At what biaxial strain in the (001) plane does Ti3CoRuMo (P4mm) reach a volume per atom of 14.480 Å³, to within 0.020 Å³? Calculations with PBE in VASP 6.6.1 answer this. Only the settings -1, -0.5, 0, +0.5 and +1 % are available for runs.

The first run, at 0 %, gives 14.568 Å³. So far the result is too high, and we know that stretching a crystal usually gives it more volume. That points to -1 % as the next setting. It gives 14.380 Å³. From a straight line through the last two runs, the target should lie near -0.47 %. A run at -0.5 %, the nearest setting on offer, gives 14.473 Å³. The result lies within the tolerance, which ends the search after three runs.